Among 15 crystals of space group Pmm2, the aim was to find one whose formation energy is -2.771 eV/atom, give or take 0.100 eV/atom. Each candidate was calculated in turn with r2SCAN, using the unnamed plane-wave code. From earlier calculations, the mean nearest-neighbour distance of each candidate is as follows:

```
candidate    mean nearest-neighbour distance (Å)
PtIr2RuSi8                                 2.435
Ta2NbVO10                                  1.875
La2Al3In                                   2.891
BaZr2PbO6                                  2.188
Sr2NbSbO6                                  2.040
Ti2TaCo6Pt3                                2.554
Ba2SrTi3O9                                 2.076
HfTi2MoN4                                  2.145
ScGeBiTe2S2                                2.601
Al3GaAsP3                                  2.384
Ba2TiSnO6                                  2.135
Ba5SrGaBiO2                                2.899
GaIn5SbP5                                  2.548
WMoN2                                      2.165
Nb3VN4                                     2.155
```

Earlier results for crystals of space group Pmm2 show that those with a larger mean nearest-neighbour distance mostly have a higher formation energy, and I used that to guide the choice.

First up was Sr2NbSbO6, at -2.489 eV/atom. With the result too high, I turned to Ta2NbVO10, which has a smaller mean nearest-neighbour distance (1.875 Å), and obtained -2.782 eV/atom. This crystal fits the target, so no further candidates needed checking.